The question was which of 14 crystals of four elements had a formation energy of −0.7794 eV/atom, within 0.1000 eV/atom. We calculated the formation energy one candidate at a time, with r2SCAN+rVV10 in the unnamed plane-wave code.

The table below gave the mean nearest-neighbour distance for every candidate, taken from earlier calculations.

| candidate | mean nearest-neighbour distance (Å) |
|---|---|
| GeSb2Te2S2 (R3m) | 2.8148 |
| V2Co4Si3Ge (Amm2) | 2.3072 |
| Si3GeSn4O16 (Immm) | 1.8417 |
| ZrMo2CN2 (Imm2) | 2.1403 |
| Ga2Bi2Te3S3 (Pm) | 2.6494 |
| Al4Si4TeS3 (Pm) | 2.3591 |
| Bi3SbTe5Se (Cm) | 2.9859 |
| Ca2NbBiO6 (Pmm2) | 2.0456 |
| CaHfAl2O6 (P4/mmm) | 1.9581 |
| Zn2SiSnP4 (I-4) | 2.3171 |
| TaWMoS6 (Cm) | 2.4111 |
| Cd2Sn2PbS5 (I4/mmm) | 2.6953 |
| AgPbSeBr (P4/nmm) | 2.7223 |
| NiCu7Ag2Ir2 (Pmm2) | 2.5654 |

Earlier work on crystals of four elements had shown that a larger mean nearest-neighbour distance mostly meant a higher formation energy, so we chose accordingly.

The search began with Ca2NbBiO6, at −2.5486 eV/atom. With the result below the target, we chose Ga2Bi2Te3S3, which had a larger mean nearest-neighbour distance at 2.6494 Å, and got −0.3425 eV/atom. From the last two results, a straight line gave about 2.5298 Å as the mean nearest-neighbour distance to aim for. Among the remaining crystals NiCu7Ag2Ir2 was closest, at 2.5654 Å, and it gave 0.1819 eV/atom. NiCu7Ag2Ir2 broke the rule of thumb and moved away from the target, so more than mean nearest-neighbour distance was at play. The search went on. With the result above the target, we chose V2Co4Si3Ge, which had a smaller mean nearest-neighbour distance at 2.3072 Å, and got −0.1885 eV/atom. Since the result was above the target, we moved to a smaller mean nearest-neighbour distance and took ZrMo2CN2 (2.1403 Å), which gave −0.7202 eV/atom. That matched −0.7794 eV/atom, which made this the crystal we had been after.